The aim is to find, among 9 crystals of four elements, one with an effective electron mass of 0.293 mₑ, to within 0.030 mₑ. Candidates are calculated one after another with optB88-vdW, using SIESTA 5.4.2. Before these calculations, the structures had been relaxed with r2SCAN.

Earlier calculations give the following values of band gap for the candidates.

\begin{tabular}{lrr}
\hline
candidate & structure & band gap (eV) \\
\hline
SrTiAl2O6 & R32 & 1.9 \\
Y6ScInN8 & C2/m & 0.5 \\
Ba2ZrSnO6 & P4/mmm & 2.1 \\
Y2Sc5InN8 & Pm & 0.4 \\
Ba2SrTi3O9 & Cm & 2.1 \\
Ba3Sr2CaO6 & P-62m & 2.7 \\
HfSi2GeO8 & P3 & 4.8 \\
ZrSnPb2O6 & P4mm & 2.3 \\
Ba3SrCa2O6 & P-62m & 2.7 \\
\hline
\end{tabular}

To choose among the candidates, we use what earlier results show for crystals of four elements: a larger band gap mostly comes with a larger effective electron mass.

The first candidate is SrTiAl2O6, with an effective electron mass of 1.459 mₑ. That is above the target, so the next candidate has a smaller band gap: Y2Sc5InN8, at 0.4 eV. It gives 0.260 mₑ. A linear estimate through the last two points gives a band gap of about 0.4 eV. The remaining crystal closest to that is Y6ScInN8, at 0.5 eV. It comes out at 0.273 mₑ. That matches the target 0.293 mₑ within the tolerance, and the search ends after three runs.